Target lattice parameter b for SiGe5N8 (Pm): search over pressure

For SiGe5N8 (Pm), the pressure is varied until the lattice parameter b comes to 3.090 Å within 0.004 Å. Runs use GPAW 26.7.0 with PBE. Only the settings 0, 5, 10 and 20 GPa are available for runs.

The first run, at 10 GPa, gives 3.046 Å. With the value too low, the search moves toward 5 GPa because pressure usually shortens the lattice parameters. That run gives 3.068 Å. A straight line through the last two runs reaches the target at about 0.0 GPa. The nearest available setting, 0 GPa, gives 3.091 Å. This meets the target 3.090 Å within the tolerance. The search ends here, after three runs.